At what strain along [100] under uniaxial stress is the band gap of ScNbO4 (Cmmm) equal to 4.36 eV, within 0.01 eV? DSH calculations in VASP give the answer. Atomic positions and cells were first relaxed with PBEsol. Calculations can be done at -1.6, -0.8, 0, +0.8 and +1.6 % and at no other setting.

At 0 % the result is 4.32 eV. Too low. One point gives no direction, so the next run is at +1.6 %, with 4.22 eV.

A straight line through the two latest runs points to about -0.64 %. The run at -0.8 %, closest to it, gives 4.36 eV. This is within the tolerance of the target, so the search ends.